At which pressure does the mean nearest-neighbour distance of Si2C3 (R3m) reach 1.721 Å, within 0.001 Å? We answer this with PET-MAD-S 1.6 calculations in UPET. Only the settings 0, 3, 6, 9 and 12 GPa are available, so the search is limited to these values.

We start at 12 GPa and get 1.712 Å.

Our value is too low, and pressure usually brings the atoms closer together. The search therefore moves to 6 GPa, where we get 1.721 Å. The result matches the target within the tolerance, so we stop here.